Controlling the density of InAgPBr (P2/m) with the pressure: a worked exercise

Problem: at which pressure does the density of InAgPBr (P2/m) reach 6.760 g/cm³, within 0.050 g/cm³? We answer this with calculations using PBEsol in the unnamed plane-wave code. The calculations are limited to the settings 0, 1.5, 3 and 6 GPa.

A first calculation at 0 GPa yields 6.369 g/cm³. We have a value that is too low. It is known that pressure raises the density. That points the search toward 3 GPa. With 3 GPa we obtain 6.671 g/cm³. The last step went the right way, but not far enough. We continue to 6 GPa. This gives 6.915 g/cm³. The results for 3 GPa and 6 GPa lie on either side of 6.760 g/cm³. These two settings are neighbours. Neither is within the tolerance. We therefore keep 3 GPa, whose result is 6.671 g/cm³. The target would be reached at about 4.1 GPa on a straight line between them.